Using GPAW 26.7.0 with HSE06@PBE, runs at several values of the share of S replaced by Se are made until the band gap of HgSbS3 (single layer) is within 0.050 eV of 1.858 eV. All calculations start from structures that had already been relaxed with PBEsol. Runs are available only at the following settings: 0, 33.3, 66.7, 83.3 and 100 %.

A first run at 0 % yields 2.176 eV. Since the first value, taken at one end of the available settings, was too high, the remaining candidates all lie on a single side. Next comes 66.7 %, and it gives 1.462 eV.

From a straight line through the two latest results, the target should be reached at roughly 30 %. At 33.3 %, the nearest setting available, the result is 1.864 eV. This result is close enough to the target of 1.858 eV, and the search stops after three runs.